We want the strain along [001] under uniaxial stress that brings the mean nearest-neighbour distance of AlCo (CsCl type) to 2.4374 Å. A deviation of up to 0.0008 Å is accepted. The runs use r2SCAN, in the unnamed code. The available settings are -2, -1, 0, +1 and +2 %. No others can be run.

To begin, we take 0 %. This yields 2.4447 Å. The current value is too high. It is known that stretching a crystal usually moves its atoms apart. This points towards −2 %, which gives 2.4372 Å. That lies within the tolerance. The search is complete after two runs.